Nb2AsC (P6_3/mmc): choice of biaxial strain in the (0001) plane for a target in-plane stress

The target is an in-plane stress of 3.77 GPa for Nb2AsC (P6_3/mmc), with a tolerance of 0.80 GPa. The setting varied is biaxial strain in the (0001) plane. Each run is an r2SCAN calculation in VASP. Calculations can be run at -2.4, -1.2, +1.2 and +2.4 % and at no other settings.

The first run, at -1.2 %, gives -4.06 GPa.

The value so far is too low. It is known that more stretching needs more tensile stress. The next setting is therefore +1.2 %. It gives 4.14 GPa.

This is within the tolerance of the target. The search ends.